# Tuning the mean nearest-neighbour distance of Cu6SeS5 (Cm) by biaxial strain in the (010) plane

To find the biaxial strain in the (010) plane at which Cu6SeS5 (Cm) has a mean nearest-neighbour distance of 2.1966 Å within 0.0005 Å, runs at several settings are calculated with PBEsol in Quantum ESPRESSO 7.5. Calculations are available only at -2.4, -1.6, -0.8 and 0 %.

At 0 %, the first calculation gives 2.2043 Å. So far the value is too high. It is known that stretching a crystal usually moves its atoms apart, and this points to −1.6 % as the next setting. The calculation there gives 2.1983 Å. A straight line through the last two runs reaches the target at about −2.05 %. The nearest available setting is −2.4 %, which gives 2.1957 Å. Neither −2.4 % nor −1.6 % gives a result within the tolerance, even though they are neighbours and the target of 2.1966 Å lies between their results. The closer one is −2.4 %, at 2.1957 Å. A straight-line estimate puts the target at about −2.12 %.